**Finding the biaxial strain in the (11-20) plane at which ZnCd7S8 (P3m1) attains a chosen band gap**

I sought the biaxial strain in the (11-20) plane at which the band gap of ZnCd7S8 (P3m1) reaches 2.189 eV within 0.003 eV, using HSE06@PBE calculations in GPAW 26.7.0. The structures used here had been relaxed with PBEsol in advance. Calculations can be carried out only at the following settings: -0.8, 0, +0.8 and +1.6 %.

I began at +0.8 % and obtained 2.111 eV.

The result is too low, but one point cannot show the direction of change, so I added a run at -0.8 %. This gave 2.189 eV. With this value inside the tolerance, I stopped the search after two runs in total.